In this part we want to find which of 9 crystals of space group P2_1/c has a band gap of 2.58 eV, within 0.10 eV. The band gap is calculated for one candidate at a time with rVV10 in VASP. All crystal structures come from an earlier relaxation with r2SCAN. The table below lists the mean atomic mass of each candidate, which we already know.

| candidate | mean atomic mass (u) |
|---|---|
| ZrO2 | 41.07 |
| HfSnO4 | 60.20 |
| LuScAl2O6 | 36.99 |
| TiSe2 | 68.60 |
| HfSe2 | 112.14 |
| LuScAl2Se6 | 74.77 |
| LuScAl2S6 | 46.62 |
| SnSiO4 | 35.13 |
| ZrSnO4 | 45.66 |

Our choice was guided by earlier results for crystals of space group P2_1/c, where those with a higher mean atomic mass mostly have a smaller band gap.

First we calculated TiSe2: 0.00 eV. That falls short of the target. Moving to a lower mean atomic mass, we tried LuScAl2O6 at 36.99 u, which gives 3.01 eV. Drawing a straight line through the two latest results, we expect the target near a mean atomic mass of 41.51 u. The closest remaining candidate is ZrO2 at 41.07 u, which gives 3.65 eV. The result for ZrO2 is further from the target than before, which the rule of thumb did not predict. The mean atomic mass is only part of the story, and the search goes on. With the result too high, a higher mean atomic mass was called for, and HfSnO4 (60.20 u) came next, giving 2.59 eV. This matches 2.58 eV within the tolerance, so the search is over.